At what biaxial strain in the (111) plane does GaP (zinc blende) have a mean nearest-neighbour distance of 2.3796 Å, within 0.0003 Å? Calculations with MS2 in GPAW answer this. Of all possible settings, only -0.8, 0, +0.8 and +1.6 % are covered by calculations.

The first run, at 0 %, gives 2.3783 Å. At this point the value is too low. From physics, stretching a crystal usually moves its atoms apart, so +0.8 % comes next, with a result of 2.3795 Å. With that, the result lies within the tolerance, and the search stops after two runs.